Which of 10 crystals of space group Pmm2 that contain antimony has a density of 9.53 g/cm³, within 0.20 g/cm³? The density is calculated with PBEsol in SIESTA 5.4.2, one candidate at a time.

For every candidate the mean atomic mass is known in advance:

| candidate | mean atomic mass (u) |
|---|---|
| TaCd2SbAs4 | 103.40 |
| AlBSbAs | 58.62 |
| Mg3SbAs | 53.92 |
| AlGaSbAs | 73.35 |
| ZnSnSbP | 84.21 |
| Cu12Sn3Sb | 77.53 |
| AlAg6Sb | 99.50 |
| NbCd2SbAs4 | 92.40 |
| VCd2SbAs4 | 87.15 |
| AlGaSbN | 58.12 |

Among crystals of space group Pmm2 that contain antimony, a higher mean atomic mass has mostly gone with a higher density in earlier results. The choice follows this trend.

Starting with AlBSbAs gives 4.65 g/cm³. Since the value is too low, AlAg6Sb is tried next for its higher mean atomic mass of 99.50 u. It gives 9.43 g/cm³. This crystal meets the target of 9.53 g/cm³, and the search ends after two runs.